I look for the share of Na replaced by Li at which the mean nearest-neighbour distance of Na (bcc) comes to 2.9865 Å, within 0.0300 Å, using PBEsol in GPAW 26.7.0. My calculations cover 0, 37.5, 87.5 and 100 % and nothing else.

The run at 0 % comes first and gives 3.6120 Å. At the extreme setting used first, the computed value is too high. The remaining settings lie on a single side, and 87.5 % is taken next. It gives 3.0725 Å. Still short of the target, though on the right track, I continue to 100 % and obtain 2.9844 Å. The target is met at 100 %, with 2.9844 Å, after three runs.